So here's the problem: for TaAlS4 (Cmmm), what strain along [100] under uniaxial stress gives a uniaxial stress of -2.4 GPa, to within 0.5 GPa? We'll work it out with PBEsol calculations in SIESTA. Runs exist for -2, -1, +1 and +2 %. Those are the only settings we can pick from.

We start at +1 % and get 2.5 GPa. The current value is too high. It is known that more stretching needs more tensile stress. Following that, the next setting is -2 %, with a result of -5.5 GPa. A linear estimate from the last two points puts the target near -0.8 %. So we go to -1 %, the closest available setting, and get -2.7 GPa. So the result falls within the tolerance, and the search is finished after three runs.

For reference, here is every run in the order it was made.

| strain (%) | uniaxial stress (GPa) |
|---|---|
| 1 | 2.5 |
| -2 | -5.5 |
| -1 | -2.7 |